Which of 12 crystals that contain tungsten has an elastic constant C33 of 265.9 GPa, within 20.0 GPa? I calculated the elastic constant C33 for one candidate at a time, using PET-OMAD-S in UPET 0.3.1.

Earlier calculations already give the volume per atom of every candidate. They are listed below.

| candidate | structure | volume per atom (Å³) |
|---|---|---|
| Ta3V2WC6 | P-6 | 10.9 |
| Nb2V2WC5 | R-3m | 10.0 |
| Ta2W3C2N3 | P3m1 | 10.4 |
| SrWSe4 | I4_1/a | 28.6 |
| BaW2O6 | P-31m | 15.2 |
| WMoO6 | P4/mmm | 13.7 |
| Ba2CaWO6 | I4/m | 14.6 |
| BaHf2W2S6 | P4/mmm | 19.6 |
| W5Mo4 | P-3m1 | 15.5 |
| WSn2 | P6_222 | 19.1 |
| Na2TiWO6 | R3 | 11.3 |
| Ru6WMo | P-6m2 | 13.8 |

Earlier results for crystals that contain tungsten show that those with a larger volume per atom mostly have a lower elastic constant C33. I used this to choose the candidates.

For W5Mo4, the first candidate, the result is 418.4 GPa.

Since the value is too high, the next choice is WSn2, whose volume per atom is larger at 19.1 Å³. The result is 259.3 GPa.

This is the crystal I was looking for, so the search ends here.